Calculations with PBE in VASP are used to find the biaxial strain in the (001) plane at which the in-plane stress of WSiGe (Pm) comes to 4.055 GPa, within 1.000 GPa. The available runs cover -2, -1, +1 and +2 % and nothing in between.

The first run, at -2 %, gives -10.468 GPa.

So far the result is too low, and more stretching needs more tensile stress. That points the search toward -1 %, where the value becomes -4.993 GPa.

Drawing a straight line through the last two points puts the target near +0.7 %. The closest setting we can use is +1 %, and it yields 4.541 GPa.

With the target reached within the tolerance, no further runs are needed. In total the search took three runs.

All of the runs discussed above are gathered here in the order they were performed.

| strain (%) | in-plane stress (GPa) |
|---|---|
| -2 | -10.468 |
| -1 | -4.993 |
| 1 | 4.541 |